The question here is which of 11 films that contain nitrogen has an ionisation energy of 6.585 eV, within 0.050 eV. The ionisation energy is calculated one candidate at a time with MS2 in GPAW. For the relaxation of the crystal structures, PBEsol was used, a different method from the one behind these values.

The table below lists the band gap of each candidate, taken from earlier calculations.

```
candidate       crystal structure                     film  band gap (eV)
Ga2PN(11-20)                  R3m                    7.0 Å            1.3
AlGa2As2N(100)              I-4m2                    3.7 Å            0.6
Ga5In2N7(110)                   –  11 Å, In at the surface            0.3
Ga5B2N7(110)                    –   11 Å, B at the surface            1.5
BN(10-10)                wurtzite                   11.0 Å            4.3
ZnGeN2(010)                Pna2_1                    9.6 Å            1.8
Ga3As2N(11-20)               P3m1                    5.6 Å            0.8
InN(110)                        –  11 Å, In at the surface            0.5
AlIn2N3(110)                    –  11 Å, Al at the surface            0.5
In2BN3(110)                     –   11 Å, B at the surface            0.3
GaN(110)              zinc blende                    9.5 Å            1.8
```

For films that contain nitrogen, previous calculations suggest that a larger band gap usually goes together with a higher ionisation energy. The search made use of this trend.

ZnGeN2(010) is calculated first, with a result of 6.077 eV. The value is too low. The next choice is therefore BN(10-10), which has a larger band gap of 4.3 eV, and its result is 6.551 eV. With this value inside the tolerance, this crystal is the one that was looked for.